# Candidates among crystals of four elements for a specified formation energy

Question: which of 14 crystals of four elements reaches a formation energy of -2.4600 eV/atom, within 0.1000 eV/atom? I compute candidates one by one using PBE in the unnamed plane-wave code.

The table below lists the mean nearest-neighbour distance of every candidate, taken from earlier calculations.

```
candidate           mean nearest-neighbour distance (Å)
CuPdSi3Ge (R3m)                                  2.4562
RbKSn2O3 (R-3m)                                  2.3606
Sr2NbBiO6 (Amm2)                                 2.0404
Cr3AlCd2S8 (R-3m)                                2.4406
ScNbPb2O6 (Amm2)                                 2.0419
LuCuSeS (I4_1md)                                 2.4825
HfTaNb2N4 (P3m1)                                 2.2146
Hf2Co3Pt3B2 (P4mm)                               2.1780
ZrTiCrN3 (P3m1)                                  2.1410
La2GaFeO6 (R-3)                                  2.0865
ScCd2SbO6 (Fm-3m)                                2.1504
Cd2PbSe2S (I-4m2)                                2.6900
K4Cd2CS2 (P4/mmm)                                2.8885
MnCrAlSb (P2_1)                                  2.5297
```

Among crystals of four elements, a larger mean nearest-neighbour distance has mostly gone with a higher formation energy in earlier results. This guides which candidate I try next.

First, CuPdSi3Ge: -0.0018 eV/atom. Above the target, so the next candidate should have a smaller mean nearest-neighbour distance. Sr2NbBiO6, at 2.0404 Å, gives -2.4194 eV/atom. This crystal meets the target, which ends the search after two runs.